### Locating a wanted minimum optical phonon frequency among crystals with the spinel structure that contain oxygen

This section searches 8 crystals with the spinel structure that contain oxygen for one whose minimum optical phonon frequency is 226 cm⁻¹, within 2 cm⁻¹. Each candidate is calculated in turn with rigid-ion Morse in LAMMPS 22 Jul 2025. The table below gives the known mean atomic mass of each candidate.

| candidate | mean atomic mass (u) |
|---|---|
| Al2CoO4 | 25.27 |
| Mg2GeO4 | 26.46 |
| Mn2SiO4 | 28.85 |
| Mg2ZrO4 | 29.12 |
| Al2NiO4 | 25.24 |
| Mg2SnO4 | 33.05 |
| Sc2ZnO4 | 31.33 |
| Mg2SiO4 | 20.10 |

Since earlier results for crystals with the spinel structure that contain oxygen show that those with a higher mean atomic mass mostly have a lower minimum optical phonon frequency, the mean atomic mass of each candidate offered a guide to where its minimum optical phonon frequency would lie.

Mg2SnO4 is calculated first. Its minimum optical phonon frequency is 139 cm⁻¹. The result is too low. Turning to a lower mean atomic mass, the next candidate is Al2NiO4 (25.24 u), which gives 198 cm⁻¹. A straight line through the last two results puts the target at a mean atomic mass of about 21.53 u. Of the candidates left, Mg2SiO4 comes nearest (20.10 u), and it gives 226 cm⁻¹. This crystal is the one that was looked for, and the search ends after three runs.